For ZrHf2Te3Se3 (P3m1), the biaxial strain in the (0001) plane is varied until the volume per atom reaches 26.51 Å³ within 0.04 Å³, with each run calculated by PBE+D3(BJ) in VASP 6.6.1. The choice is limited to -1, -0.5, 0, +0.5 and +1 %, because runs were possible only at these settings.

We start at +1 %, which gives 26.92 Å³.

Up to this point the value was too high. It is known that stretching a crystal usually gives it more volume, so the search moved to 0 % and obtained 26.50 Å³.

This is within the tolerance, so the search ended after two runs.

Exactly 26.51 Å³ would lie at about +0.024 %, based on interpolation between the runs.